Exercise: at which pressure does the lattice parameter a of AlGaIn2S6 (P-6m2) reach 3.933 Å, within 0.002 Å? We answer this with PBEsol calculations in VASP 6.6.1. Consider only 0, 1, 2 and 3 GPa, since runs at any other setting are not possible here.

At 0 GPa, the calculation yields 3.948 Å. With the value too high, the next setting is chosen on the side indicated by the fact that pressure usually shortens the lattice parameters. This is 2 GPa, and the result is 3.917 Å.

The line through the two most recent results meets the target at roughly 1.0 GPa. Rounded to an available setting, this is 1 GPa, giving 3.932 Å. The tolerance is satisfied, and the search is complete.